# Using the thickness of a film with (110) faces to bring the minimum direct gap of InSb (zinc blende) to a chosen value

We used GPAW with WC to work out which thickness of a film with (110) faces gave InSb (zinc blende) a minimum direct gap of 0.91 eV, allowing 0.05 eV either way. Before any of this, the crystal structures had been relaxed with PBEsol. Only the settings 4.6, 9.2, 13.8 and 18.4 Å are admissible for the calculations.

The first run, at 4.6 Å, gave 1.41 eV.

That first run, at the outermost setting, gave a value that was too high. Nothing lay past it, so we went the other way to 13.8 Å, and the result was 0.56 eV.

With the target caught between the runs at 4.6 Å and 13.8 Å, the next step was 9.2 Å, between them. The result was 0.88 eV.

That landed within the tolerance, which ended the search.